**Matching a target minimum direct gap across crystals of space group Imm2**

Which of 10 crystals of space group Imm2 has a minimum direct gap of 1.48 eV, within 0.10 eV? We calculate the minimum direct gap one candidate at a time with PBEsol+D3 in GPAW. The crystal structures used here are relaxed beforehand with PBEsol. We start from the mean atomic mass, already known for all candidates:

| candidate | mean atomic mass (u) |
|---|---|
| BaSi6N8 | 28 |
| ZnHgSnTe3 | 128 |
| AlGaInAs3 | 73 |
| Ga3AsP2 | 58 |
| Al3SbAs2 | 59 |
| CaSi6N8 | 21 |
| MgZnHgTe3 | 112 |
| SrSi6N8 | 25 |
| Ga5As3P2 | 64 |
| Al3As2P | 44 |

Among crystals of space group Imm2, a higher mean atomic mass mostly goes with a smaller minimum direct gap, according to earlier results. This guides which candidate we try.

We start with CaSi6N8, which gives 3.49 eV. The result is too high. Next comes AlGaInAs3, whose mean atomic mass is higher at 73 u, and it yields 0.48 eV. Fitting a straight line to the last two results gives about 56 u for the mean atomic mass. The closest candidate left is Ga3AsP2 (58 u), which yields 1.35 eV. The result is too low. Next comes Al3As2P, whose mean atomic mass is lower at 44 u, and it yields 1.46 eV. That makes this crystal the one we want, and we stop here.